**Finding a crystal with a given Fermi velocity among crystals of the CsCl type that contain ruthenium**

Which of 8 crystals of the CsCl type that contain ruthenium has a Fermi velocity of 5.20 ×10⁵ m/s, within 0.10 ×10⁵ m/s? We calculate the Fermi velocity for one candidate at a time, with PBEsol in Elk 10.4.9. Before these calculations we relax all structures with r2SCAN.

For all candidates the mean atomic mass is known in advance. Here it is:

```
candidate,mean atomic mass (u)
TiRu,74.5
TaRu,141.0
ScRu,73.0
AgRu,104.5
NbRu,97.0
PtRu,148.1
ZrRu,96.1
AlRu,64.0
```

We draw on earlier results for crystals of the CsCl type that contain ruthenium. In these, a higher mean atomic mass mostly means a lower Fermi velocity. That steers the choice.

We start with NbRu. The result is 3.15 ×10⁵ m/s.

The result lies below the target. The next candidate needs a lower mean atomic mass. We take AlRu (64.0 u) and get 5.63 ×10⁵ m/s.

A straight line through the two latest results points to a mean atomic mass near 69.7 u. The remaining candidate closest to this is ScRu (73.0 u). The calculation yields 5.13 ×10⁵ m/s.

So this crystal is the one we want. The search ends.